# Search among crystals that contain magnesium for a given minimum direct gap

A crystal with a minimum direct gap of 4.49 eV (tolerance 0.10 eV) is sought among 8 crystals that contain magnesium. Each candidate is calculated in turn, using HSE06 in VASP. Relaxation of the structures had been done with r2SCAN in advance.

The candidates are listed with their known mean atomic masses:

\begin{tabular}{lrr}
\hline
candidate & structure & mean atomic mass (u) \\
\hline
Mg4CdSe2S3 & R3m & 46 \\
K2Mg2SbP & P4mm & 47 \\
MgSiAs2 & I-42d & 51 \\
MgZnSi2O6 & C2/c & 24 \\
MgSnP2 & R3m & 51 \\
LaMgScO4 & I4mm & 39 \\
MgO & zinc blende & 20 \\
LaLuMgO4 & I4mm & 57 \\
\hline
\end{tabular}

Among crystals that contain magnesium, earlier results indicate that a higher mean atomic mass mostly goes with a smaller minimum direct gap. The choice of candidates was guided by this.

Mg4CdSe2S3 is calculated first: 3.27 eV.

Below target, hence a candidate with a lower mean atomic mass: LaMgScO4 (mean atomic mass 39 u) gives 4.44 eV.

This result meets the target of 4.49 eV, so the crystal sought has been found, after two runs.